## Screening crystals that contain phosphorus by minimum direct gap

The search covers 14 crystals that contain phosphorus and seeks a minimum direct gap of 3.13 eV, within 0.10 eV, using r2SCAN in Quantum ESPRESSO 7.5 for one candidate after another. A separate method, PBEsol, supplies the relaxed crystal structures used here.

For every candidate, the mean atomic mass is already known and appears in the table.

```
candidate          mean atomic mass (u)
BaNaP (P-62m)                     63.76
SrLiP (P6_3/mmc)                  41.84
Cs2Ni3P2I2 (Fmm2)                 84.18
B4PN3 (P-43m)                     14.53
Sr3PN (Pm-3m)                     61.57
Au4PF (P-43m)                    139.64
Li5PS4Cl2 (Amm2)                  22.07
Ba3PN (Pm-3m)                     91.39
AlP (zinc blende)                 28.98
BaZrP2O8 (P-3m1)                  34.87
Ca3PH3 (Pm-3m)                    22.03
Cs2SiP2 (Ibam)                    71.17
Ca3PF3 (Pm-3m)                    29.74
ScAlP2 (P3m1)                     33.47
```

For crystals that contain phosphorus, earlier results link a higher mean atomic mass to a smaller minimum direct gap in most cases. The choice of the next candidate follows this trend.

The first result, for ScAlP2, is 2.16 eV.

The result falls short of the target. The search moves to a lower mean atomic mass and takes Ca3PH3 (22.03 u), which gives 3.24 eV.

A straight line through the last two results reaches the target at a mean atomic mass near 23.20 u. Nearest among those left is Li5PS4Cl2 (22.07 u), with a result of 3.10 eV.

This crystal meets the target of 3.13 eV, so no further candidate follows.